**Tuning the mean nearest-neighbour distance of Ga4As3P (P-43m) by share of As replaced by Sb**

We determine the share of As replaced by Sb for which the mean nearest-neighbour distance of Ga4As3P (P-43m) comes to 2.543 Å, within 0.005 Å, by a sequence of calculations with PBE in VASP. At settings other than 0, 33.3, 66.7 and 100 %, no runs could be done.

Starting at 33.3 %, one obtains 2.477 Å.
The value lies below the target. To establish the direction of change, a further run is made at 100 %, which yields 2.542 Å.
This lies within the tolerance, and the search ends after two runs.